### Tuning the density of In2AsP (Pmm2) by biaxial strain in the (001) plane

The aim was to find the biaxial strain in the (001) plane at which In2AsP (Pmm2) has a density of 5.060 g/cm³, to within 0.006 g/cm³, using GFN1-xTB calculations in tblite. Calculations are available only at 0, +1.5, +3 and +4.5 %, so the answer is limited to these settings.

At 0 %, the starting point, the result is 5.107 g/cm³.

It is known that stretching a crystal usually lowers its density. As the value so far is too high, the search turned to +3 %, where the result was 5.017 g/cm³.

A straight line through the last two runs reaches the target at about +1.6 %. The nearest available setting is +1.5 %, which gives 5.060 g/cm³.

This lies within the tolerance around the target of 5.060 g/cm³, so the search ends after three runs.